Here we search for the biaxial strain in the (001) plane that gives YAlGaN3 (Imm2) a mean nearest-neighbour distance of 2.0993 Å, to within 0.0010 Å. The calculations are done with PBEsol, using VASP. Only the following settings are open to us for calculations: 0, +0.8, +1.6 and +2.4 %. Any answer must come from one of these.

We begin at 0 %. This first run gives 2.0833 Å.

The value so far is too low. We know that stretching a crystal usually moves its atoms apart, so the next setting should lie on the side this points to. We try +1.6 %, which gives 2.0991 Å. That result lies within the tolerance, and we can stop here. The search took two runs.